We search for the biaxial strain in the (110) plane that brings the Fermi velocity of Fe2CoGe (F-43m) to 3.845 ×10⁵ m/s. The tolerance is 0.010 ×10⁵ m/s. All runs use WC in FLEUR MaX-R8.1. These calculations start from structures already relaxed with PBEsol. Calculations can be done for -2, -1, 0, +1 and +2 % and for no other setting.

At 0 %, the first run yields 3.926 ×10⁵ m/s.

This is too high. One run does not show which way to go. A second run at +2 % gives 3.735 ×10⁵ m/s.

Drawing a straight line through the last two results gives about +0.8 %. The nearest setting we can use is +1 %. There the value is 3.841 ×10⁵ m/s.

This falls within the tolerance of the target value, 3.845 ×10⁵ m/s. The search ends after three runs.